Our task is to find the biaxial strain in the (0001) plane at which PtRh (R-3m) has a strain normal to the plane of −1.3 %, within 0.1 %. We shall do this by running PBEsol calculations in VASP. Runs are possible at -1.6, -0.8, +0.8 and +1.6 %, and at no other settings in between or beyond these.

We begin at −1.6 %, which gives 1.4 %. At the moment the value is too high. It helps to recall that a crystal that is stretched in a plane usually gets thinner across it. Following this, we choose −0.8 %, and the result is 0.7 %.

If we draw a straight line through the last two results, it meets the target at roughly +1.49 %. We therefore run at +1.6 %, the closest available setting, and get −1.3 %. That falls within the tolerance, and the search is complete.